Target: a density of states near the Fermi level of 1.224 states/eV per atom ± 0.005 states/eV per atom for MnFe6Co (Pmm2). The setting varied is pressure, and each run is a PBE calculation in VASP 6.6.1. The available settings are limited to 0, 4, 8, 12 and 16 GPa.

The first run, at 0 GPa, gives 1.277 states/eV per atom. The first run used a setting at one end of the available range, and its value was too high. Only settings on one side therefore remain, and the next is 8 GPa, which gives 1.227 states/eV per atom. The result falls within the tolerance, which completes the search.